The question addressed here is at which pressure the density of SnSiO4 (P2_1/c) reaches 5.97 g/cm³, within 0.01 g/cm³, and calculations with LAMMPS 22 Jul 2025 at the rigid-ion Morse level are used to answer it. Because runs can be performed only at 0, 2, 4 and 8 GPa, the discussion that follows is confined to these settings.

The opening run is made at 0 GPa and returns 5.79 g/cm³.

The result so far was too low, and since pressure raises the density, the next run used 4 GPa, which gave 5.89 g/cm³.

Linear estimation from the two most recent results places the target near 7.2 GPa. The closest setting on offer is 8 GPa, where the result is 5.97 g/cm³.

The result is therefore close enough to the target, and the search concluded after three runs.